Using r2SCAN in Quantum ESPRESSO 7.5, I search for the biaxial strain in the (110) plane at which the minimum direct gap of KLi2BN2 (I4/mmm) equals 4.63 eV, within 0.01 eV. Before these calculations, I relaxed the crystal structures with LDA. The settings at which I am able to carry out runs are 0, +0.5, +1 and +1.5 %.

The first run, at +1.5 %, gives 4.58 eV. My first run used a setting at the end of the range, and its value came out too low. Only settings on one side remain, so I try +0.5 % next, which gives 4.67 eV. A linear estimate based on the last two runs gives about +0.94 %. Since +1 % is the nearest setting available, I run it and find 4.63 eV. That meets the tolerance, and the search is complete.